Among 11 crystals of four elements, one is to be found whose band gap equals 5.35 eV within a tolerance of 0.10 eV. The candidates are calculated one after another, with HSE06@PBE in GPAW. All structures used here had been relaxed beforehand, with PBEsol. Values of mean atomic mass, already available for all candidates, are listed here.

\begin{tabular}{lrr}
\hline
candidate & structure & mean atomic mass (u) \\
\hline
Cs2PtI2Cl2 & Cmmm & 112 \\
GeCN2O & P2\_1 & 26 \\
AlGaIn2O6 & Pm & 42 \\
AlGa4BN6 & Cm & 33 \\
NaLiGa2Te4 & I-4 & 85 \\
B8Sb4As3P & I-4m2 & 52 \\
Al3GaIn4P8 & P3m1 & 54 \\
Na2IBrO6 & Cm & 35 \\
MgCdSeS & Cm & 62 \\
KNa3Te2O6 & P-3 & 38 \\
NaLu2AgO4 & I-4m2 & 68 \\
\hline
\end{tabular}

For crystals of four elements, earlier results indicate that the band gap is mostly smaller where the mean atomic mass is higher. This trend is used in choosing the next candidate.

A first calculation is made for AlGaIn2O6, giving 2.77 eV. The value lies below the target. A candidate with a lower mean atomic mass is therefore needed, and GeCN2O, with 26 u, is calculated, giving 5.41 eV. The search is concluded here, as this crystal gives the required value.